Aim: among 13 films with (001) faces that contain tantalum, find one with a density of states near the Fermi level of 1.088 states/eV per atom, within 0.010 states/eV per atom. Candidates are calculated one by one with PBEsol in VASP. The table lists the mean nearest-neighbour distance for each candidate, taken from earlier calculations.

| candidate | crystal structure | film | mean nearest-neighbour distance (Å) |
|---|---|---|---|
| Hf2TaSi3(001) | – | 8 Å, Ta at the surface | 2.52 |
| TaC(001) | – | 9 Å, Ta at the surface | 2.13 |
| TaB(001) | Cmcm | 4.7 Å | 2.06 |
| TiTaNi2Si4(001) | – | 10 Å, Ta at the surface | 2.35 |
| Hf3Ta2Si10(001) | – | 9 Å, Ta at the surface | 2.51 |
| TaNi2(001) | I4/mmm | 15.6 Å | 2.55 |
| TaFeO4(001) | P2_1/c | 10.2 Å | 1.91 |
| HfTa2C3(001) | I4/mmm | 20.2 Å | 2.20 |
| Ta2NbC3(001) | Cmcm | 4.4 Å | 2.14 |
| TaNi3(001) | Pmmn | 9.0 Å | 2.46 |
| Ta(001) | bcc | 11.5 Å | 2.79 |
| Zr2TaC3(001) | I4/mmm | 13.8 Å | 2.21 |
| Ta3Si5Ge(001) | C2 | 19.8 Å | 2.57 |

In earlier results for films with (001) faces that contain tantalum, the density of states near the Fermi level was mostly higher where the mean nearest-neighbour distance was larger. This rule, limited to films with (001) faces that contain tantalum, informs the selection.

For HfTa2C3(001), the first candidate, the density of states near the Fermi level is 0.327 states/eV per atom.

That is too low, so next comes a crystal with a larger mean nearest-neighbour distance: Ta(001), at 2.79 Å. It gives 1.086 states/eV per atom.

Having found the crystal that meets the target, the search stops after two runs.